The aim is to find the pressure at which GaAlN2 (Pmn2_1) has a volume per atom of 11.158 Å³ to within 0.020 Å³, using PBE in CP2K. The settings open to us are limited to 0, 2, 4 and 6 GPa.

We started at 4 GPa, which gives 10.997 Å³.

The value so far is too low. Since pressure lowers the volume per atom, the next run uses 2 GPa, which gives 11.112 Å³.

The result moved towards the target without reaching it. Going further, to 0 GPa, gives 11.232 Å³.

Neither 0 GPa nor 2 GPa gets within the tolerance of the target, although 11.158 Å³ lies between their results and the two settings are neighbours. The nearer is 2 GPa, giving 11.112 Å³. Interpolating linearly gives about 1.2 GPa.